**Finding a crystal with a set minimum direct gap among crystals that contain strontium**

The search covers 10 crystals that contain strontium. Target: a minimum direct gap of 3.4 eV, within 0.3 eV. Each candidate is calculated in turn, with PBE+D3(BJ) in CP2K 2026.2. All crystal structures come from an earlier relaxation with PBEsol.

The table below gives the known mean atomic mass of each candidate.

```
candidate  structure  mean atomic mass (u)
SrLi4CS        P-6m2                 22.78
SrCdF4        P4/mmm                 46.00
Sr6SbPN2      P4/mmm                 70.65
Sr2ZnN2       I4/mmm                 53.73
SrMgF4        P4/mmm                 31.32
Sr3As4          Fdd2                 80.36
CsRbSr2I6     P4/mmm                115.50
Sr2Li2TeC     Pmn2_1                 54.79
SrCaF4        P4/mmm                 33.95
SrCa2F6       I4/mmm                 31.31
```

Earlier results for crystals that contain strontium show a trend. Those with a higher mean atomic mass mostly have a smaller minimum direct gap. This guides the choice.

The first candidate is SrCdF4. Its minimum direct gap comes out at 4.3 eV. The value lies above the target. A candidate with a higher mean atomic mass is needed. Sr2Li2TeC, at 54.79 u, gives 0.7 eV. Fitting a straight line to the last two points gives a mean atomic mass of about 48.20 u. Sr2ZnN2, at 53.73 u, is the nearest match left. It yields 0.8 eV. The target of 3.4 eV was not reached. The results point to a mean atomic mass between 46.00 u and 53.73 u for the wanted crystal. This follows from the rule that guided the search. No untried candidate has a mean atomic mass in that window. The best result was 4.3 eV, for SrCdF4.